Search among crystals of space group R-3 for a target mean nearest-neighbour distance

Target: a mean nearest-neighbour distance of 2.57 Å, within 0.05 Å. Candidates: 15 crystals of space group R-3. Method: PBEsol in GPAW, one candidate per run. The table below gives the mean atomic mass for each candidate.

| candidate | mean atomic mass (u) |
|---|---|
| NiMo6Se8 | 84 |
| InTlB2O6 | 44 |
| SrSnO3 | 51 |
| Sc2SnPbO6 | 51 |
| InCu6AuS4 | 68 |
| CdTiO3 | 42 |
| LiBi6Se8 | 126 |
| ZnCdC2O6 | 30 |
| CdPtF6 | 53 |
| TiSnO3 | 43 |
| Zr3CN | 60 |
| AlInSe3 | 76 |
| AlCoO3 | 27 |
| PdSnBr6 | 88 |
| TaAl10Co | 42 |

The selection uses a trend from earlier results for crystals of space group R-3: where the mean atomic mass is higher, the mean nearest-neighbour distance is mostly larger.

The first candidate is Zr3CN. Its mean nearest-neighbour distance comes out as 2.26 Å. Below target. Next is NiMo6Se8, with a higher mean atomic mass (84 u). Result: 2.47 Å. A linear estimate from the last two results gives a mean atomic mass of roughly 95 u. The closest remaining candidate is PdSnBr6 (88 u), with a result of 2.57 Å. This meets the target of 2.57 Å, so the search ends with this crystal after three runs.